Which of these 9 crystals that contain manganese has a Sommerfeld coefficient of 4.78 mJ/(K²·mol of atoms), within 0.40 mJ/(K²·mol of atoms)? To find out, we calculate the Sommerfeld coefficient candidate by candidate, with PBEsol+DMFT in w2dynamics. We take the crystal structures as relaxed earlier with PBEsol. The DMFT results are for the paramagnetic state at 600 K.

Before starting, it helps to recall the quasiparticle mass enhancement of the candidates, known from earlier calculations:

| candidate | structure | mass enhancement |
|---|---|---|
| MnIr5 | Cmmm | 1.976 |
| CaMn2P2 | P-3m1 | 3.656 |
| Mn3Pt | P6_3/mmc | 1.439 |
| MnB | I4_1/amd | 2.586 |
| Ti2MnAl2FeNi2 | P-4m2 | 1.489 |
| MnCr5 | Cmmm | 1.315 |
| MnCrGe | P6_3/mmc | 2.112 |
| Mn3Ir | P6_3/mmc | 1.452 |
| MnCo | P4/mmm | 2.099 |

The choice is guided by what earlier results show for crystals that contain manganese. Within this group, a larger quasiparticle mass enhancement mostly comes with a larger Sommerfeld coefficient. The first candidate is MnCr5, and its Sommerfeld coefficient comes out as 2.60 mJ/(K²·mol of atoms). That lies below the target, so we look for a larger quasiparticle mass enhancement. The choice is Mn3Ir, whose quasiparticle mass enhancement is 1.452, and the result is 4.66 mJ/(K²·mol of atoms). This crystal is the one we were looking for, so the search ends here.